A survey of crystals of space group Cm for a prescribed effective hole mass

To find a crystal with an effective hole mass of 1.4 mₑ, within 0.1 mₑ, among 11 crystals of space group Cm, the candidates are calculated successively with LDA in the unnamed code. Previous calculations supply the following values of the minimum direct gap for the candidates.

```
candidate	minimum direct gap (eV)
Mg2CdHg2Te3S2	0.35
Mg2HgSeS2	1.50
HfTi2Pb3O9	2.42
NaLaZr2O6	3.53
GaAlSb2	0.40
La3ScO6	3.60
Mg3Pb5Te6Se2	0.68
ZrTi2Pb3O9	2.42
Ti2SnPb3O9	2.56
Si7Ge3	0.80
Zn2HgSeS2	0.69
```

Previous results for crystals of space group Cm indicate that the effective hole mass is mostly larger where the minimum direct gap is larger. This relation informs the selection.

Si7Ge3 is calculated first and gives 0.2 mₑ.

The result lies below the target. A candidate with a larger minimum direct gap is therefore selected, namely NaLaZr2O6, at 3.53 eV, and its calculation yields 1.4 mₑ.

This crystal is therefore the one sought, and the search ends.